## Reaching a target mean nearest-neighbour distance in GaInN2 (P4/mmm) by varying the pressure

Goal: a mean nearest-neighbour distance of 2.25 Å for GaInN2 (P4/mmm), within 0.01 Å, by choosing the pressure. Method: PBEsol, run in CP2K. Only the settings 0, 5, 10 and 20 GPa are open to us.

The starting point is 20 GPa. There the value is 2.19 Å. At this point the value is too low. A known fact helps here: pressure usually brings the atoms closer together. It points the search toward 5 GPa. The value for 5 GPa is 2.23 Å. By a linear estimate, the target lies at about -2.5 GPa. The nearest setting available is 0 GPa, which yields 2.25 Å. The result is close enough to 2.25 Å. The search is complete after three runs.